Can one of 10 crystals that contain boron reach a density of 6.79 g/cm³? A match within 0.10 g/cm³ counts. We test candidates one after another with LDA, run in GPAW.

The table below gives the mean atomic mass of each candidate, which is known in advance.

| candidate | mean atomic mass (u) |
|---|---|
| ZrNbB4 (P6/mmm) | 37.90 |
| AlB3As2N2 (Pmm2) | 29.66 |
| GaB3P2N2 (Pmm2) | 24.01 |
| BC2N (P222_1) | 12.21 |
| GaB2As2P (P3m1) | 45.36 |
| AlB3P2N2 (Pmm2) | 18.67 |
| In3BN4 (P3m1) | 51.41 |
| ReB2 (P6_3/mmc) | 69.28 |
| AlBN2 (R3m) | 16.45 |
| Ga2BP3 (I-4m2) | 40.53 |

For crystals that contain boron, earlier results point one way. When the mean atomic mass is higher, the density is mostly higher too. That helps decide which candidate to try.

The search begins with BC2N. The calculation gives 3.56 g/cm³. That falls short. Next is AlB3As2N2, whose mean atomic mass is higher at 29.66 u. The calculation yields 3.80 g/cm³. Too low. GaB2As2P has a higher mean atomic mass, namely 45.36 u, so it comes next. It gives 4.88 g/cm³. That is too low. So the next crystal should have a higher mean atomic mass. We pick In3BN4, with 51.41 u. It gives 6.73 g/cm³. The result is within the tolerance of the target value. This crystal is the answer.